# Setting the lattice parameter c of BaSnSO2 (P4/mmm) through the pressure

The aim here is to find the pressure at which BaSnSO2 (P4/mmm) has a lattice parameter c of 4.85 Å, within 0.01 Å, using PBEsol calculations in VASP. Only the settings 0, 1.5, 3 and 6 GPa are available for runs in this workflow.

A first calculation at 0 GPa returns 4.97 Å. At this point the result is too high. It is known that pressure usually shortens the lattice parameters, so the search moves to 3 GPa, obtaining 4.90 Å.

The last two runs, joined by a straight line, point to about 5.1 GPa. Running at the nearest available setting, 6 GPa, gives 4.85 Å. The result is close enough to 4.85 Å, and the search stops here after three runs.